## Adjustment of biaxial strain in the (110) plane to reach a set volume per atom for TiN (rock salt)

For TiN (rock salt), the biaxial strain in the (110) plane giving a volume per atom of 9.418 Å³, to within 0.030 Å³, was sought through a series of calculations with PBEsol in VASP. Only the settings -2, -1, 0, +1 and +2 % were open to calculation.

Starting at -2 %, the calculation returned 9.050 Å³. It was known that stretching a crystal usually gives it more volume. As the value was too low, 0 % was chosen next, and it gave 9.303 Å³. From the last two runs, a linear estimate placed the target at roughly +0.9 %. The nearest setting available was +1 %, which gave 9.432 Å³. With this value inside the tolerance, the search was complete after three runs.